Finding the strain along [0001] under uniaxial stress that gives AlIn4P5 (R3m) the wanted transverse strain

Question: at which strain along [0001] under uniaxial stress does AlIn4P5 (R3m) reach a transverse strain of -0.47 %, to within 0.05 %? The answer comes from PET-OMat-S+D3(BJ) calculations run in UPET 0.3.1. We only have calculations at -2, -1, +1 and +2 %, so those are the settings to choose from.

The first run, at -1 %, gives 0.25 %.

So far the result is too high. We know that a crystal that is stretched in one direction usually shrinks across it, so the search moves to +2 %. That run gives -0.44 %. That is within the tolerance, so the search stops here.